# Selecting a crystal with a target minimum direct gap from crystals that contain indium

To identify a crystal with a minimum direct gap of 2.184 eV (tolerance 0.060 eV) among 10 crystals that contain indium, r2SCAN+D4 calculations were run in the unnamed plane-wave code for one candidate at a time. The table below gives the volume per atom for each candidate, as obtained in previous calculations.

| candidate | structure | volume per atom (Å³) |
|---|---|---|
| AlGa4InP6 | R3 | 20.920 |
| In2SeS | R3m | 28.210 |
| InAgSe2 | I-42d | 27.735 |
| Ga5InN6 | P3m1 | 11.921 |
| InCuSe2 | P6_3/mmc | 26.047 |
| AlGa4InN6 | R3 | 11.712 |
| Zn3In2S6 | P3m1 | 21.328 |
| AlGa4InAs6 | R3 | 23.381 |
| AlGa4InSb6 | R3 | 29.549 |
| GaInSeS | P-6m2 | 25.564 |

Earlier results for crystals that contain indium showed that those with a larger volume per atom mostly had a smaller minimum direct gap. This guided the choice of candidates. Starting with Ga5InN6, we obtained 1.222 eV. The value was below the target. A crystal with a smaller volume per atom, AlGa4InN6 at 11.712 Å³, was calculated next and yielded 2.203 eV. This crystal was therefore the one sought, and the search ended.